I look for the pressure at which the volume per atom of AuPdSn8 (C222) comes to 22.26 Å³, within 0.10 Å³, using PET-MAD-S 1.6 in UPET. I could only run the calculations at 0, 2, 4 and 8 GPa.

Starting at 4 GPa, I get 23.33 Å³.

So far the result is too high, and pressure lowers the volume per atom. I therefore tried 8 GPa next and got 22.27 Å³.

This is within the tolerance, so I stopped after two runs.